The mean nearest-neighbour distance of Si11C (Pm) should come to 2.2011 Å (tolerance 0.0010 Å). The biaxial strain in the (001) plane is varied, and each setting is calculated with PBE in VASP. Runs can be done only at -1, -0.5, 0, +0.5 and +1 %.

Run 1, at 0 %, yields 2.2108 Å. Current value too high. As stretching a crystal usually moves its atoms apart, -0.5 % is the setting to try now. It gives 2.2055 Å. A straight line through the last two runs reaches the target at about -0.92 %. The nearest available setting is -1 %, which gives 2.2005 Å. This meets the target of 2.2011 Å. Search ends.